Among 13 crystals of three elements, we want one whose minimum direct gap is 1.20 eV, within 0.20 eV. The minimum direct gap comes from HSE06 calculations in VASP, one crystal at a time. The crystal structures were relaxed beforehand with another method, r2SCAN.

Below is the mean atomic mass of each candidate. These values are already known.

```
candidate  structure  mean atomic mass (u)
Zn4TeSe3        P3m1                  78.3
MgCd3O4         Amm2                  53.2
LaAlO3          P3m1                  42.8
ZrTi2O6         Immm                  31.4
CdSO4           Cmcm                  34.7
GaAlSb2       Pmn2_1                  85.1
HfTiO4        P4/nbm                  48.4
Li7NbAs4        C2/c                  36.8
AlGa4P5          R3m                  46.1
Al5As4P          R3m                  46.6
Ga2In5N7         R3m                  58.0
GaSb3N4         P3m1                  61.4
Na2IBr        P4/mmm                  63.2
```

Earlier results for crystals of three elements show a pattern. Those with a higher mean atomic mass mostly have a smaller minimum direct gap. This guides our choice. The search begins with Na2IBr, which gives 4.92 eV. The result is too high, so we go to a higher mean atomic mass. The next candidate is GaAlSb2 (mean atomic mass 85.1 u). We get 1.08 eV. This is the crystal we were looking for.